# Biaxial strain in the (10-10) plane as a control parameter for the mean nearest-neighbour distance of AlN (wurtzite)

Calculations with LDA in VASP are used to find the biaxial strain in the (10-10) plane at which the mean nearest-neighbour distance of AlN (wurtzite) is 1.873 Å, within 0.001 Å. Only the settings -0.8, 0, +0.8 and +1.6 % are accessible to the calculations.

The search begins at 0 %, where the value is 1.880 Å.

The current value is too high. It is known that stretching a crystal usually moves its atoms apart. The search therefore moves to -0.8 %, which yields 1.873 Å.

The target, 1.873 Å, is thus reached within the tolerance after two runs.